### Searching crystals of space group P1 that contain oxygen for a target effective electron mass

There are 13 crystals of space group P1 that contain oxygen to choose from. We want one with an effective electron mass of 0.169 mₑ, give or take 0.030 mₑ. Each candidate is calculated in turn with PBEsol in VASP. Earlier calculations give the band gap of each candidate. The table lists them.

| candidate | band gap (eV) |
|---|---|
| MgZn2CdO4 | 0.74 |
| ScTiInSiO7 | 3.44 |
| KBa2Na3Sn2O8 | 1.52 |
| Na2ZnSnO4 | 1.37 |
| TaNbV2O10 | 1.60 |
| Mg3ZnSi2Sn2O12 | 2.21 |
| NaLi7HfO6 | 4.76 |
| AlIn7O12 | 1.13 |
| Si2SnS2O4 | 2.03 |
| Mg4SiGe2SnO12 | 0.62 |
| Ba3GeSnB6O16 | 3.39 |
| BPS3O | 2.54 |
| Al5In3O12 | 2.86 |

For crystals of space group P1 that contain oxygen, earlier results point one way. When the band gap is larger, the effective electron mass is mostly larger too. That helps decide which candidate to try.

Al5In3O12 comes first. It gives 0.299 mₑ. Too high. Mg3ZnSi2Sn2O12 has a smaller band gap, namely 2.21 eV, so it comes next. It gives 0.358 mₑ. This goes the wrong way. Mg3ZnSi2Sn2O12 did not follow the trend, which shows that the band gap alone does not decide. We continue. To bring the value down, we need a smaller band gap. KBa2Na3Sn2O8 has 1.52 eV and gives 0.333 mₑ. That is too high. So the next crystal should have a smaller band gap. We pick MgZn2CdO4, with 0.74 eV. It gives 0.178 mₑ. So the search has found its crystal. It took four runs.